I need the pressure at which TaWMo2C4 (P3m1) has a density of 12.057 g/cm³, with a tolerance of 0.007 g/cm³. To find it I ran PBEsol calculations in GPAW 26.7.0 at several settings. I can run the calculation at 0, 1.5, 3 and 4.5 GPa and at no other setting.

Starting point: 0 GPa, with a result of 12.008 g/cm³. Status: the value is too low. From physics, pressure raises the density. I therefore ran 3 GPa next, which returned 12.106 g/cm³. A straight line through the last two runs reaches the target at about 1.5 GPa. The nearest available setting is 1.5 GPa, which gives 12.057 g/cm³. This is close enough to the target of 12.057 g/cm³, and the search ends after three runs.